# What biaxial strain in its plane gives Pt4SeS7 (single layer) the mean nearest-neighbour distance we are after

Our target is a mean nearest-neighbour distance of 2.401 Å for Pt4SeS7 (single layer), within 0.001 Å, and the setting to vary is the biaxial strain in its plane. Each run is an r2SCAN calculation in VASP. The choice is limited, as the calculations can be carried out only at 0, +0.5, +1 and +2 %.

The first run, at 0 %, gives 2.397 Å.

So far the value is too low. Since stretching a crystal usually moves its atoms apart, the next setting to try is +0.5 %, which gives 2.401 Å. Close enough to the target of 2.401 Å, that result ends the search.